The search looks among 11 crystals of space group R3m that contain arsenic for one with a formation energy of -0.130 eV/atom, within 0.010 eV/atom. Each candidate is calculated in turn with vdW-DF-cx in SIESTA 5.4.2.

Each candidate's mean atomic mass is known beforehand, as listed below.

```
candidate    mean atomic mass (u)
In5Sb3As2                   108.9
In4SbAs2P                    95.2
B4SbAs2P                     43.2
Ga4SbAs2P                    72.7
Al4SbAs2P                    51.3
GaIn4Sb4As                  109.1
AlIn4Sb4As                  104.8
In2AsP                       83.9
Ga5Sb3As2                    86.4
GaIn3Sb2As2                 100.9
In4BSb4As                   103.2
```

Among crystals of space group R3m that contain arsenic, a higher mean atomic mass mostly goes with a higher formation energy, according to earlier results. The search made use of this.

The first calculation, for In2AsP, gives -0.173 eV/atom. This is too low. A crystal with a higher mean atomic mass is next. This is In4SbAs2P, with a mean atomic mass of 95.2 u. It gives -0.135 eV/atom. The crystal meets the condition. The search took two runs.